**Tuning the band gap of ScBiTe2S (single layer) by biaxial strain in its plane**

For ScBiTe2S (single layer), the biaxial strain in its plane is sought that gives a band gap of 1.171 eV to within 0.004 eV. Each setting is evaluated with r2SCAN in GPAW. Because the runs were restricted to 0, +1, +2 and +3 %, intermediate settings are not considered here.

At +2 %, the initial calculation yields 1.152 eV. Because the value falls short of the target and one run gives no direction, the next calculation is made at +3 %, with the result 1.107 eV. The last step went the wrong way, so the next run is made on the other side, at +1 %. The result is 1.171 eV. This lies within the tolerance, and the search ends.